At which biaxial strain in the (11-20) plane does the mean nearest-neighbour distance of Ti2InC (P6_3/mmc) reach 2.3147 Å, within 0.0020 Å? We answer this with calculations using PET-OMAD-S in UPET. The calculations can be done only at -1.5, -0.75, 0, +0.75 and +1.5 %.

We start at 0 %. The result is 2.3295 Å. The last result was too high. The next step follows from the fact that stretching a crystal usually moves its atoms apart. We therefore try −0.75 %. The run gives 2.3155 Å. The tolerance is met. The search took two runs in total.